The task is to pick from 14 crystals that contain sulfur the one whose band gap comes within 0.1 eV of 3.4 eV. Calculations with r2SCAN in GPAW are run for one candidate at a time. The formation energy of every candidate is already known from earlier calculations, and the values are collected in the following table.

| candidate | structure | formation energy (eV/atom) |
|---|---|---|
| CdSnSeS | R3m | −0.53 |
| Mg3HgSe2S2 | P3m1 | −1.22 |
| Mg2Cd6Se5S3 | Cm | −0.96 |
| Mg3Se2S | I-4m2 | −1.53 |
| ZrPdTe2S2 | P2/m | −0.73 |
| Hf2TiNbS8 | Cmm2 | −1.46 |
| TaNbS5 | P2/m | −0.78 |
| MgZn5Se3S3 | P3m1 | −1.03 |
| Cu3AsS4 | Pmn2_1 | −0.30 |
| InTlS2 | I4/mcm | −0.70 |
| Pb2SeS | P4/nmm | −0.67 |
| KSbS2 | C2/c | −0.89 |
| Na3NbS4 | I-43m | −1.32 |
| Al2HgS4 | I-4 | −1.02 |

Earlier results for crystals that contain sulfur show that formation energy and band gap mostly move in opposite directions, so that a higher formation energy tends to go with a smaller value of band gap. We use this to guide the choice among the candidates. Beginning with Mg3HgSe2S2, we find 1.6 eV. This is too low, so we turn to a crystal with a lower formation energy: Mg3Se2S, whose formation energy is −1.53 eV/atom. It gives 3.5 eV. So the answer is Mg3Se2S, with 3.5 eV, found after two runs.